We want the biaxial strain in the (0001) plane at which Al5As3P2 (R3m) has an in-plane stress of 0.629 GPa, give or take 0.100 GPa. I used GFN1-xTB in tblite to find it. The runs are limited to -1, -0.5, +0.5 and +1 %.

At +1 %, the first result is 1.364 GPa.

Right now the value is too high. Since more stretching needs more tensile stress, I moved to +0.5 %. The value there is 0.696 GPa. That is close enough to the target of 0.629 GPa, and I stopped there.